### Dependence of the lattice parameter a of TaAl2 (P6_222) on pressure

The target is a lattice parameter a of 4.930 Å ± 0.010 Å for TaAl2 (P6_222). The pressure is varied, and each setting is evaluated with EAM in LAMMPS 22 Jul 2025. Runs can be carried out at 0, 4, 8, 12 and 16 GPa and at no other settings.

The search was started at 16 GPa, where a value of 4.852 Å was obtained. Because pressure usually shortens the lattice parameters, a result that is too low indicates on which side the next setting lies. 8 GPa was therefore run, giving 4.937 Å.

At 8 GPa, the result of 4.937 Å satisfies the target of 4.930 Å. In total, two runs were needed. An exact value of 4.930 Å would be expected at approximately 8.66 GPa, by interpolation between the runs.